### Screening crystals that contain hafnium for a target Young's modulus

Using MACE-MPA-0 in MACE, I calculate the Young's modulus of 12 crystals that contain hafnium one at a time until one reaches 61.8 GPa within 10.0 GPa. The volume per atom of each candidate is known from earlier calculations and is listed below.

| candidate | structure | volume per atom (Å³) |
|---|---|---|
| HfZnCu2O4 | P-3m1 | 13.116 |
| Hf4Al3C6 | P6_3/mmc | 12.079 |
| ZrHfTi2Se8 | Pm | 22.384 |
| Hf3Ta3Al2C4 | P3m1 | 14.181 |
| Sr4HfTiNb2O12 | I4/mmm | 13.419 |
| HfRuSi | half-Heusler | 18.264 |
| Ba2SrHf2TiO9 | Cmmm | 14.029 |
| ZrHfTiN3 | C2/c | 11.268 |
| HfTi2SnO8 | P2 | 12.965 |
| Zr2HfTiNbN5 | Imm2 | 11.408 |
| Hf4TaC5 | I4/mmm | 12.229 |
| Ba4ZrHf2TiO12 | I4/mmm | 14.554 |

The choice follows what earlier results show for crystals that contain hafnium, namely that the Young's modulus tends to fall as the volume per atom rises.

My first run is for ZrHfTiN3, and the result is 334.1 GPa. Too high, so I move to a larger volume per atom and pick HfRuSi (18.264 Å³). The result is 126.9 GPa. That is too high, so I take a crystal with a larger volume per atom next: ZrHfTi2Se8, whose volume per atom is 22.384 Å³. It gives 66.7 GPa. The result lies within the tolerance, so this crystal is the one sought.